We want to find the pressure at which AlGaIn2O6 (R3) has a lattice parameter a of 5.247 Å, within 0.004 Å. To find it, we use calculations with PBE, carried out in VASP 6.6.1. Calculations are available only at the following settings: 0, 2.5, 5, 7.5 and 10 GPa.

A first run at 0 GPa yields 5.265 Å. The value so far is too high. Since pressure usually shortens the lattice parameters, the next setting should lie on the side this indicates, so we try 5 GPa. It gives 5.226 Å. If we draw a straight line through the last two results, it meets the target near 2.3 GPa. We run at 2.5 GPa, the closest setting available, and obtain 5.245 Å. The search therefore ends after three runs, since the result is within the tolerance.